At what biaxial strain in the (0001) plane does GaInSbP (P3m1) have a mean nearest-neighbour distance of 2.6140 Å, within 0.0020 Å? This is determined by calculation, using PBE in the unnamed code. Calculations can only be run at the following settings: -2, -1, 0, +1 and +2 %.

A first calculation at 0 % yields 2.5937 Å. The result stands too low, and stretching a crystal usually moves its atoms apart. On that basis +2 % is chosen next and gives 2.6145 Å.

This meets the target of 2.6140 Å within tolerance. The search is complete after two runs. An interpolation between the results places an exact 2.6140 Å at about +1.95 %.